Goal: a product of resistivity and mean free path of 19.3 ×10⁻¹⁶ Ω m², within 0.5 ×10⁻¹⁶ Ω m², among 13 crystals that contain iron. Method: PBEsol in VASP, applied to one candidate after another. Earlier calculations give the volume per atom of each candidate. The table lists these values.

```
candidate   structure  volume per atom (Å³)
BaFe2P2        I4/mmm                 17.34
GaFe3           Fm-3m                 11.37
SrFe2P2        I4/mmm                 15.85
MnFe2Co          Immm                 10.84
CaFe2P2        I4/mmm                 13.87
FePd          WC type                 13.21
FeCo        CsCl type                 10.96
MnFeNi           P3m1                 10.17
FeCoPt2         I-4m2                 13.17
FeRu          WC type                 11.75
FeCoNi2          R-3m                 10.56
Fe3Pt      Cu3Au type                 12.32
FePt3      Cu3Au type                 14.34
```

Earlier results on crystals that contain iron help here. Where the volume per atom is larger, the product of resistivity and mean free path is mostly larger. The next candidate is chosen on this basis. We start with GaFe3. The result is 11.4 ×10⁻¹⁶ Ω m². Below the target, so we move to a larger volume per atom. CaFe2P2 (13.87 Å³) yields 16.7 ×10⁻¹⁶ Ω m². Linear estimate from the last two results: volume per atom about 15.10 Å³. Closest remaining candidate SrFe2P2 (15.85 Å³) gives 18.1 ×10⁻¹⁶ Ω m². Too low. The next choice is BaFe2P2, whose volume per atom is larger, at 17.34 Å³. Its result is 19.6 ×10⁻¹⁶ Ω m². This crystal is the one sought. The search took four runs.